This section seeks the thickness of a film with (110) faces at which MnGa (P4/mmm) attains a density of states near the Fermi level of 0.56 states/eV per atom, to within 0.02 states/eV per atom, using PBE as implemented in Quantum ESPRESSO. Calculations are available only at 3.8, 7.7, 11.5 and 15.3 Å, so the answer can be given only in terms of these settings.

Starting at 11.5 Å, the first run returns 0.62 states/eV per atom. This is too high, and a single run does not show in which direction the setting should move, so a second run is made at 15.3 Å, giving 0.57 states/eV per atom. This lies within the tolerance of the target, and the search therefore ends here.